This section searches for the biaxial strain in the (001) plane that brings the mean nearest-neighbour distance of Ni2PCl (P-4m2) to 2.225 Å, within 0.001 Å. All runs use PBE in VASP. We can only run the calculations at 0, +1, +2 and +3 %.

We start at 0 % and obtain 2.215 Å.

The current value is too low, and stretching a crystal usually moves its atoms apart. The next setting is therefore +2 %. It returns 2.222 Å.

Drawing a straight line through the last two results, we place the target at about +2.9 %. At +3 %, the nearest setting we can use, the result is 2.225 Å.

This meets the target of 2.225 Å within the tolerance, and the search finishes after three runs.